# Finding the biaxial strain in the (001) plane at which MgScS2I (I-4m2) has the desired band gap

Calculations with r2SCAN, run in GPAW 26.7.0, are used to find the biaxial strain in the (001) plane that gives MgScS2I (I-4m2) a band gap of 2.475 eV within 0.005 eV. Runs may be made at -1.5, -0.75, 0, +0.75 and +1.5 %. No other settings are possible.

The initial run at 0 % gives a value of 2.424 eV. The result falls short of the target. To find which way to go, a further run is made at -1.5 %, which gives 2.477 eV. The target is 2.475 eV, and this result falls within the tolerance. The search ends after two runs. By interpolation between the runs, the exact value of 2.475 eV corresponds to about -1.443 %.